### Search over biaxial strain in the (001) plane for the volume per atom of CoNi2Ge6 (I4/mmm)

Target: volume per atom of 15.77 Å³ for CoNi2Ge6 (I4/mmm), within 0.01 Å³. Setting to vary: biaxial strain in the (001) plane. Calculations with PBE in VASP 6.6.1. The available settings are -1, -0.5, 0, +0.5 and +1 %. Nothing in between can be run.

First calculation at 0 % gives 15.63 Å³. +1 % is next, because stretching a crystal usually gives it more volume and the value so far is too low. It gives 15.77 Å³. The result is within the tolerance. The search is finished after two runs.